This section searches 9 crystals of space group R3m that contain sulfur for a band gap of 2.581 eV, within 0.100 eV. Each candidate is calculated in turn with HSE06 in the unnamed code. A prior relaxation with PBEsol provided the structures for these calculations. Each candidate appears below with its known mean atomic mass.

```
candidate,mean atomic mass (u)
MgZn4Se4S,63.4
Na4Sb4Se7S,72.7
Zn5Hg2Te6S,109.0
CdPbSeS,107.7
Zn5Se2S3,58.1
Hg5Te2Se2S,144.8
Zn5Cd2Te6S,96.4
Tl8Te2SeC4S,128.1
ZnCd3SeS3,72.2
```

The choice of candidates is guided by earlier results. For crystals of space group R3m that contain sulfur, those with a higher mean atomic mass mostly have a smaller band gap.

The search starts with CdPbSeS. The result is 1.720 eV. The result is too low. So the search turns to a lower mean atomic mass. The choice is Na4Sb4Se7S, at 72.7 u. Its result is 1.194 eV. The result for Na4Sb4Se7S moved away from the target, against the rule of thumb. So the mean atomic mass is not all that counts. The search goes on. Since the result was below the target, we moved to a lower mean atomic mass and took MgZn4Se4S (63.4 u), which gave 2.613 eV. The tolerance is met. The search ends after three runs.